# Which pressure gives Na2AlBC2 (P-6m2) the wanted volume per atom

Using GPAW with PBEsol, runs for Na2AlBC2 (P-6m2) at different values of pressure are made until the volume per atom comes within 0.1 Å³ of 12.2 Å³. Only 0, 2, 4 and 6 GPa are available as settings for the runs.

The search starts at 0 GPa, which gives 12.5 Å³. Result too high at this point. It is known that pressure lowers the volume per atom. Following that, 4 GPa was tried and gave 11.9 Å³. A straight line through the last two runs reaches the target near 2.0 GPa. The nearest available setting is 2 GPa, which gives 12.2 Å³. This meets the tolerance. Search finished.

Below is the full list of runs, kept in the order in which they were done.

```json
[
  {"pressure (GPa)": 0, "volume per atom (Å³)": 12.5},
  {"pressure (GPa)": 4, "volume per atom (Å³)": 11.9},
  {"pressure (GPa)": 2, "volume per atom (Å³)": 12.2}
]
```